# Finding the share of Ga replaced by Al at which GaAs (zinc blende) reaches a target lattice parameter a

The task is to find the share of Ga replaced by Al at which GaAs (zinc blende) has a lattice parameter a of 5.6639 Å, to within 0.0007 Å. Each run uses PET-OMAD-S in UPET. Runs can only be done at 0, 25, 50, 75 and 100 %. Nothing in between is available.

A first run at 50 % gives a value of 5.6742 Å. This is too high, and a single run does not show which way to go. A second run at 25 % gives 5.6699 Å. Right direction, but too short a step. The run at 0 %, further on, yields 5.6642 Å. This lies within the tolerance, and the search ends.